Tuning the mean nearest-neighbour distance of ZnGeN2 (R-3m) by biaxial strain in the (0001) plane

The biaxial strain in the (0001) plane is sought at which the mean nearest-neighbour distance of ZnGeN2 (R-3m) comes to 2.0390 Å, within 0.0020 Å. The mean nearest-neighbour distance is calculated with PBEsol in VASP 6.6.1. Given: calculations can be carried out at -3.6, -2.4, -1.2 and 0 % and at no intermediate or further setting.

Starting at 0 %: 2.0777 Å. The value so far is too high. Since stretching a crystal usually moves its atoms apart, the next setting is −2.4 %, on the side this indicates. It gives 2.0512 Å.

A straight line through the last two runs reaches the target at about −3.5 %. The nearest available setting is −3.6 %, which gives 2.0382 Å. This is close enough to the target, and the search ends here after three runs.